For ZrSnSe4 (P-4m2), the aim was to find the pressure at which the density came to 6.13 g/cm³, to within 0.02 g/cm³. This was done by calculations with PET-OMAD-S, using UPET. Only the settings 0, 1, 2, 3 and 4 GPa were open to calculation.

Starting at 1 GPa, the calculation gave 6.03 g/cm³. The value obtained so far was too low. Since pressure raises the density, the next run used 3 GPa, which gave 6.20 g/cm³. A straight line through the two most recent runs met the target at roughly 2.2 GPa. Since 2 GPa was the nearest available setting, it was taken next. It gave 6.12 g/cm³. The result was therefore close enough to the target of 6.13 g/cm³, and no further runs were made.